A target elastic constant C12 among crystals of three elements

This section searches 11 crystals of three elements for an elastic constant C12 of 42 GPa, with a tolerance of 4 GPa. Each candidate is calculated in turn with vdW-DF3-opt2 using Quantum ESPRESSO.

The following table reports the volume per atom of each candidate from earlier calculations.

```
candidate,structure,volume per atom (Å³)
GaAgSe2,P-4m2,24.999
TiPtGe,half-Heusler,17.511
GaInSe3,P6_3/mmc,24.977
La3MgO,Pm-3m,26.346
GaAgTe2,P-4m2,30.929
ScAlO3,R3c,9.882
GaInS3,P6_3/mmc,21.364
InNi2Cu,P4/mmm,12.956
PtIrSi,half-Heusler,15.052
Y3MgO,Pm-3m,22.107
InNiSb,half-Heusler,20.278
```

For crystals of three elements, earlier results indicate that the volume per atom and the elastic constant C12 mostly move in opposite directions: a larger volume per atom tends to accompany a smaller value of elastic constant C12. The choice of candidates follows this. The search starts with PtIrSi, whose elastic constant C12 comes out as 139 GPa. The result lies above the target. The search therefore moves to La3MgO, whose volume per atom is larger at 26.346 Å³, and obtains 36 GPa. A straight line through the previous two results reaches the target at a volume per atom of about 25.688 Å³. Calculating GaAgSe2, the closest remaining candidate at 24.999 Å³, gives 30 GPa. With GaAgSe2, the result moved away from the target. The volume per atom is therefore not all that counts, and further candidates are needed. To raise the value, the next candidate is Y3MgO, with a smaller volume per atom of 22.107 Å³. Its result is 43 GPa. This crystal fulfils the condition, which concludes the search.